### Step by step: matching a target density among crystals of three elements

Which of these 12 crystals of three elements has a density of 5.05 g/cm³, to within 0.20 g/cm³? To find out, we calculate the density for one candidate at a time, using PBE in VASP.

The table below lists the mean atomic mass of each candidate, which is already known:

| candidate | mean atomic mass (u) |
|---|---|
| Be3Cd2O3 (P-6m2) | 37 |
| Ga2PtCl4 (P4/mmm) | 68 |
| Al2B2As (P6/mmm) | 30 |
| Ga2SnO4 (P3m1) | 46 |
| TaAlO3 (R-3c) | 51 |
| TiTl2Te3 (P6_3/mcm) | 140 |
| ScAl2P3 (P4/mmm) | 32 |
| Al3BP4 (Pm-3m) | 27 |
| TaW6Ge (P4mm) | 170 |
| Bi2TeO3 (P6/mmm) | 99 |
| Na2SrO2 (P2_1/m) | 33 |
| NdBi2S3 (P4/mmm) | 110 |

Earlier calculations on crystals of three elements show a trend that guides our choice: crystals of this kind with a higher mean atomic mass mostly have a higher density. We begin the search with ScAl2P3. The result is 3.13 g/cm³. Too low. So the next pick has a higher mean atomic mass. TaAlO3, with 51 u, gives 7.23 g/cm³. Joining the last two results with a straight line points to a mean atomic mass near 41 u. We choose Be3Cd2O3, whose mean atomic mass of 37 u is closest, and get 4.51 g/cm³. A straight line through the last two results puts the target at a mean atomic mass of about 40 u. Of the candidates left, Ga2SnO4 comes nearest, with 46 u, and it gives 5.79 g/cm³. The search has now run its course without finding the crystal it was looking for. Based on the results and the rule we followed, the mean atomic mass of that crystal should lie between 37 u and 46 u. The remaining candidates all lie outside this range. For reference, the closest result was that of Be3Cd2O3, at 4.51 g/cm³.